The work function of 10 films with (11-20) faces that contain carbon is calculated one candidate at a time, with PBE in GPAW 26.7.0, until one comes within 0.06 eV of 3.57 eV. Values of mean nearest-neighbour distance from earlier calculations are available for all candidates and are given below.

```
candidate	crystal structure	film	mean nearest-neighbour distance (Å)
Si5C(11-20)	P3m1	5.4 Å	2.1151
GeSnC2(11-20)	R3m	5.1 Å	1.7470
Si3SnC4(11-20)	P3m1	4.8 Å	1.8626
MoSiC2(11-20)	P6_3mc	4.7 Å	1.8831
Ba2ScAsC(11-20)	P-6m2	6.3 Å	2.7306
TiMoC(11-20)	P3m1	7.5 Å	2.0569
ZrNbC2(11-20)	R-3m	6.5 Å	2.1161
NbVC(11-20)	P3m1	6.1 Å	2.0223
Hf5Nb3V2C10(11-20)	–	8 Å, V at the surface	2.1277
HfNbCN(11-20)	R3m	4.8 Å	2.1628
```

Previous results for films with (11-20) faces that contain carbon show mean nearest-neighbour distance and work function varying in opposite directions in most cases, those with a larger mean nearest-neighbour distance having a smaller work function. This was used to direct the search.

Starting with GeSnC2(11-20), the calculated value is 4.40 eV.

The value exceeds the target. The next candidate therefore has a larger mean nearest-neighbour distance: TiMoC(11-20), at 2.0569 Å, which gives 3.53 eV.

This crystal is therefore the one sought.